At which thickness of a film with (10-10) faces does the mean nearest-neighbour distance of LiZnSb (P6_3mc) reach 2.607 Å, within 0.004 Å? Calculations with PBE in VASP answer this. Only the settings 3.9, 7.7, 11.6 and 15.5 Å are available for runs.

Starting at 15.5 Å, the calculation gives 2.675 Å. The first run used a setting at one end of the available range, and its result was too high. Only settings on one side of it remain, so the next run uses 11.6 Å, which gives 2.657 Å. The result approached the target but fell short, so the search continues at 3.9 Å, which gives 2.598 Å. Since the results at 3.9 Å and 11.6 Å are on opposite sides of the target, a run at 7.7 Å, which lies in between, follows. It gives 2.609 Å. The target, 2.607 Å, is reached within the tolerance, so the search ends.